Looking through crystals that contain sulfur for a given volume per atom

Which of these 13 crystals that contain sulfur has a volume per atom of 13.620 Å³, within 0.500 Å³? I answered this with PBEsol calculations in VASP 6.6.1, one candidate after another. Below are the candidates with their known mean atomic mass.

```
candidate	structure	mean atomic mass (u)
ZrPtSn2S8	C2/m	65.02
Nb2CS	P6_3/mmc	57.47
MgHg4S5	I-4	98.70
FeGeSeS	Pmc2_1	59.88
Zn2CdSe2S	P3m1	72.20
NbPS	Immm	51.98
Co3Si2SeS	R3m	49.14
ZnHg3S4	P6_3mc	99.42
MgZn2CdSe2S2	P3m1	61.19
CdSnPb3S5	I4mm	101.30
K3SbS3	R3c	47.89
WS2	P2_1/c	82.65
Mn2NiS4	spinel	42.40
```

In earlier results for crystals that contain sulfur, the mean atomic mass and the volume per atom mostly rise together, with a higher mean atomic mass usually meaning a larger volume per atom. This guides my choice.

For ZnHg3S4, the first candidate, I get 23.770 Å³.

The result is too high. Next is Nb2CS, whose mean atomic mass is lower at 57.47 u, and it gives 13.354 Å³.

This is the crystal I was looking for.